Target: an effective hole mass of 0.252 mₑ, within 0.020 mₑ, among 9 crystals that contain tin. Each candidate is calculated in turn with MS2 in GPAW. All geometries come from an earlier relaxation with rev-vdW-DF2. Earlier calculations give the band gap for every candidate, as listed below.

```
candidate         band gap (eV)
GeSnSeS (Pm)               0.63
GeSnO2 (Pmc2_1)            0.64
SnPbO2 (Cmc2_1)            1.40
Sn4AsClF4 (Cm)             0.50
GeSnTeSe (Pm)              0.31
GeSnS2 (Pmc2_1)            0.93
ZnSnSeS (R3m)              0.94
Ge5Sn3TeSe7 (Pm)           0.61
GeSnO2 (Cmc2_1)            1.49
```

For crystals that contain tin, earlier results link a larger band gap to a larger effective hole mass in most cases. The choice of candidates follows that trend.

1. Run 1: SnPbO2, with 1.278 mₑ.
2. Too high. Moving to a smaller band gap, the next candidate is GeSnTeSe (0.31 eV), which gives 0.262 mₑ.

That matches the target of 0.252 mₑ, and the search ends after two runs.